Using PBE in the unnamed plane-wave code, we calculate the density of states near the Fermi level of 14 films that contain titanium one by one until a value of 0.350 states/eV per atom, within 0.020 states/eV per atom, is found.

Earlier calculations provide the mean nearest-neighbour distance of every candidate. These values are collected in the following table.

```json
[
  {"candidate": "Zr2Ti2VN5(010)", "crystal structure": "Immm", "film": "4.4 Å", "mean nearest-neighbour distance (Å)": 2.1093},
  {"candidate": "ZrTiSi2(010)", "crystal structure": "Pmn2_1", "film": "6.8 Å", "mean nearest-neighbour distance (Å)": 2.5020},
  {"candidate": "TiNi4Si2Ge(010)", "crystal structure": "–", "film": "12 Å, Ti at the surface", "mean nearest-neighbour distance (Å)": 2.3389},
  {"candidate": "TiAgGe(10-10)", "crystal structure": "P-62m", "film": "17.5 Å", "mean nearest-neighbour distance (Å)": 2.6183},
  {"candidate": "HfTi3CN3(11-20)", "crystal structure": "R3m", "film": "7.7 Å", "mean nearest-neighbour distance (Å)": 2.0550},
  {"candidate": "TiN(110)", "crystal structure": "rock salt", "film": "9.0 Å", "mean nearest-neighbour distance (Å)": 2.0484},
  {"candidate": "TiNbAlC(11-20)", "crystal structure": "P6_3mc", "film": "4.6 Å", "mean nearest-neighbour distance (Å)": 2.2304},
  {"candidate": "HfTiSi2(110)", "crystal structure": "P2_1/m", "film": "9.0 Å", "mean nearest-neighbour distance (Å)": 2.5071},
  {"candidate": "TiAl3(100)", "crystal structure": "I4/mmm", "film": "3.9 Å", "mean nearest-neighbour distance (Å)": 2.6942},
  {"candidate": "TiS(10-10)", "crystal structure": "NiAs type", "film": "8.5 Å", "mean nearest-neighbour distance (Å)": 2.3982},
  {"candidate": "TiFeCo2(110)", "crystal structure": "–", "film": "8 Å, Ti at the surface", "mean nearest-neighbour distance (Å)": 2.4204},
  {"candidate": "TiReSi(10-10)", "crystal structure": "P-62m", "film": "7.9 Å", "mean nearest-neighbour distance (Å)": 2.4974},
  {"candidate": "TiNbSiGe(010)", "crystal structure": "Cm", "film": "7.2 Å", "mean nearest-neighbour distance (Å)": 2.5976},
  {"candidate": "TiVO4(100)", "crystal structure": "I-4m2", "film": "7.5 Å", "mean nearest-neighbour distance (Å)": 1.8304}
]
```

For films that contain titanium, earlier results indicate that the density of states near the Fermi level is mostly higher where the mean nearest-neighbour distance is larger. The choice of candidates follows this trend.

Starting with Zr2Ti2VN5(010), we obtain a density of states near the Fermi level of 0.585 states/eV per atom. We are above the target, so a crystal with a smaller mean nearest-neighbour distance comes next. For TiN(110), with 2.0484 Å, the value is 0.397 states/eV per atom. Since the value is too high, we choose TiVO4(100), which has a smaller mean nearest-neighbour distance of 1.8304 Å. The calculation yields 0.348 states/eV per atom. This is close enough to the target of 0.350 states/eV per atom, so this is the crystal we set out to find.